**A crystal among crystals with the wurtzite structure with the target band gap**

Here is how I searched 11 crystals with the wurtzite structure for a band gap of 0.91 eV, to within 0.20 eV. Each candidate was calculated separately with r2SCAN+D3(BJ) in VASP. The structures themselves come from an earlier relaxation with PBEsol.

Here are the candidates with their mean atomic mass, which I had beforehand:

```
candidate  mean atomic mass (u)
CdSe                         96
InAs                         95
CdO                          64
AlAs                         51
ZnS                          49
InSi                         71
AlN                          20
MgO                          20
ZnTe                         96
MgSe                         52
GaAs                         72
```

Earlier results for crystals with the wurtzite structure show that those with a higher mean atomic mass mostly have a smaller band gap, so I used that to guide my choice. I began with ZnS and found a band gap of 2.89 eV. That was too high. I tried GaAs next, with a mean atomic mass of 72 u, which is higher, and found 0.96 eV. So this is the crystal I was looking for, and I stopped after two runs.